Goal: the biaxial strain in its plane where W2SeS3 (single layer)'s minimum direct gap comes to 1.316 eV, within 0.020 eV. Calculations are done with PBE in GPAW. The available settings are 0, +1, +2 and +4 %, and no others.

The first run is at +1 %. It gives 1.617 eV. Too high. One point cannot show the direction. We try +2 % and get 1.503 eV.

From the last two runs, a straight line puts the target at about +3.6 %. The nearest setting is +4 %. There we get 1.305 eV. The result is close enough to 1.316 eV. The search ends after three runs.

The runs are collected in the following table, in the order they were made.

```
strain (%)  minimum direct gap (eV)
1                             1.617
2                             1.503
4                             1.305
```